For FeCo (CsCl type), the pressure is adjusted until the calculated mean nearest-neighbour distance lies within 0.01 Å of 2.38 Å. All runs use PBEsol in VASP 6.6.1. Only the settings 0, 3, 6 and 12 GPa can be computed.

Starting at 0 GPa, the result is 2.42 Å. Present result: too high. Relevant relation: pressure usually brings the atoms closer together. Next setting: 6 GPa. Result at 6 GPa: 2.40 Å. The linear estimate based on the last two runs is 12.0 GPa. At 12 GPa, the nearest setting available, the result is 2.38 Å. With this result the target of 2.38 Å is reached within the tolerance, and the search stops.